**Matching a required minimum direct gap among crystals of space group Cm that contain arsenic**

Among 13 crystals of space group Cm that contain arsenic, one with a minimum direct gap of 1.00 eV, within 0.07 eV, is sought. Calculations use LAK in VASP 6.6.1, one candidate per run. Crystal structures were relaxed beforehand with PBEsol.

Mean atomic mass is already known for each candidate:

| candidate | mean atomic mass (u) |
|---|---|
| AlGa6SbAs6 | 72.62 |
| AlGa2As3N6 | 39.60 |
| YAs3O8 | 36.81 |
| Al4SbAs2P | 51.31 |
| GaAlAs2 | 61.64 |
| K4AgAuSbAs | 82.24 |
| Ga3AsPN | 54.85 |
| AlIn4As5 | 86.09 |
| In6AsP5 | 76.56 |
| LaAs3O8 | 40.97 |
| In3AsP2 | 80.22 |
| Cs4As3Cl3 | 86.28 |
| Al2AsP | 39.96 |

The choice is guided by earlier results for crystals of space group Cm that contain arsenic: where the mean atomic mass is higher, the minimum direct gap is mostly smaller. Candidate one, AlGa6SbAs6, yields 1.15 eV. The result is above target. Next is In6AsP5, with a higher mean atomic mass of 76.56 u, giving 1.50 eV. In6AsP5 does not follow the rule of thumb. Its result moved away from the target, so mean atomic mass alone does not decide. To bring the value down, Cs4As3Cl3 (mean atomic mass 86.28 u, so higher) is tried: 0.64 eV. A straight-line estimate gives a mean atomic mass of about 82.21 u. Of the remaining candidates, K4AgAuSbAs at 82.24 u is nearest. Result: 1.58 eV. Estimating linearly, the target corresponds to a mean atomic mass of about 84.73 u. AlIn4As5, at 86.09 u, is run next and gives 1.00 eV. The result lies within the tolerance, so the search stops at this crystal.